For ZnCd2S3 (Imm2), the pressure is varied until the band gap lies within 0.010 eV of 2.300 eV. The band gap at each setting is calculated with HSE06@PBE in GPAW. Before the property calculations, each structure was relaxed with PBE. Runs are available only at 0, 1.5, 3 and 6 GPa.

A first calculation at 6 GPa yields 2.416 eV. The first result, obtained at the outermost setting, exceeds the target. All remaining settings therefore lie in one direction, and the next run, with 1.5 GPa, gives 2.237 eV. A straight line through the last two runs reaches the target at about 3.1 GPa. The nearest available setting, 3 GPa, gives 2.303 eV. The search is complete after three runs, since this value is within the tolerance.

For reference, the runs are listed below in the order performed.

\begin{tabular}{lr}
\hline
pressure (GPa) & band gap (eV) \\
\hline
6 & 2.416 \\
1.5 & 2.237 \\
3 & 2.303 \\
\hline
\end{tabular}